**Finding the pressure that gives AlIr (CsCl type) a chosen Young's modulus**

At which pressure does the Young's modulus of AlIr (CsCl type) reach 281 GPa, within 2 GPa? Calculations with PBEsol in Quantum ESPRESSO 7.5 answer this. The available settings are limited to 0, 2.5, 5 and 10 GPa.

The search starts at 0 GPa. The result is 262 GPa.

At the extreme setting of the first run, the value is too low. This leaves settings on one side only. The search moves to 2.5 GPa. It gives 274 GPa.

A linear estimate from the last two runs puts the target at about 4.0 GPa. The closest setting on offer is 5 GPa. It gives 286 GPa.

Neither 2.5 GPa nor 5 GPa gives a result within the tolerance. They are neighbours, and 281 GPa lies between their results. The nearest is 5 GPa, with 286 GPa. A straight line between the two reaches the target at about 4.0 GPa.